Locating a desired band gap among crystals that contain sulfur

We sought, among 13 crystals that contain sulfur, one with a band gap of 3.235 eV, within 0.060 eV. The band gap was calculated for one candidate at a time, using PBE0 in VASP 6.6.1. Structural relaxation had been carried out beforehand with PBE. Already known for all candidates, the mean atomic mass is shown below.

| candidate | structure | mean atomic mass (u) |
|---|---|---|
| HfSnS4 | Imma | 70.91 |
| NaLi2Ga3Se3S3 | P31m | 48.26 |
| Zn3PbTeSe2S | Pm | 90.12 |
| TaPb2BiS6 | C2/m | 99.67 |
| ScAlGaInS6 | R3 | 44.88 |
| Zn3CdTe2SeS | Cm | 84.35 |
| PbS | P6_3/mmc | 119.63 |
| NbCu3S4 | P-43m | 51.47 |
| TaPb2SbS6 | C2/m | 90.95 |
| Al5CuS8 | F-43m | 32.50 |
| Zn2SeS | P-4m2 | 60.45 |
| Mg3CdTe3S | Pmm2 | 75.02 |
| ZnCdSeS | I2_12_12_1 | 72.21 |

For crystals that contain sulfur, earlier results indicate that the band gap is mostly smaller where the mean atomic mass is higher. This served as a guide in the search. For NaLi2Ga3Se3S3, the first candidate, the calculated band gap is 2.416 eV. The result falls short of the target. Moving to a lower mean atomic mass, we calculated Al5CuS8 (32.50 u) and obtained 3.205 eV. No other candidates were needed, because this crystal meets the target of 3.235 eV within the tolerance.